### Matching a target mean nearest-neighbour distance across crystals of four elements

This page follows a search among 12 crystals of four elements for a mean nearest-neighbour distance of 1.7463 Å, within 0.0400 Å. Each candidate gets its own PBEsol calculation in VASP.

Below, each candidate comes with its known mean atomic mass.

| candidate | structure | mean atomic mass (u) |
|---|---|---|
| BaSr2Zr3O9 | P4/mmm | 48.68 |
| Sb2TeSeS | P2_1/m | 96.43 |
| NaLiTa2O6 | R32 | 48.78 |
| ZrHfSiGe | Pmmm | 92.61 |
| Al2BAsN4 | Cm | 24.47 |
| Ag2HgSnS4 | Ama2 | 82.91 |
| NbVBC | P3m1 | 41.67 |
| V2FeCuO7 | C2 | 30.30 |
| ScGa2InN4 | P4mm | 44.41 |
| RbNaLi2O2 | Pmn2_1 | 25.72 |
| AlCoBi2O6 | R3 | 59.99 |
| AlGa2As3N6 | Cm | 39.60 |

For crystals of four elements, earlier results link a higher mean atomic mass to a larger mean nearest-neighbour distance in most cases, and we pick candidates accordingly.

The first candidate is Sb2TeSeS, and its mean nearest-neighbour distance comes out as 2.7524 Å. The result is too high. Next comes Al2BAsN4, whose mean atomic mass is lower at 24.47 u, and it yields 1.7628 Å. This is the crystal we look for, and no further candidates are needed.